### Tuning the band gap of CdS (zinc blende) through the strain along [110] under uniaxial stress

For CdS (zinc blende), the strain along [110] under uniaxial stress is varied until the band gap reaches 2.03 eV within 0.01 eV. Each run is an HSE06 calculation in the unnamed plane-wave code. At present, the runs are limited to 0, +1, +2 and +3 %.

First, at 0 %: 2.10 eV. With the first run at an extreme setting and a result above the target, there is no room to go further out. The search continues with +1 % and obtains 2.06 eV.

Drawing a straight line through the last two results puts the target near +1.8 %. The closest setting on offer, +2 %, gives 2.03 eV. This is within the tolerance, so the search ends here.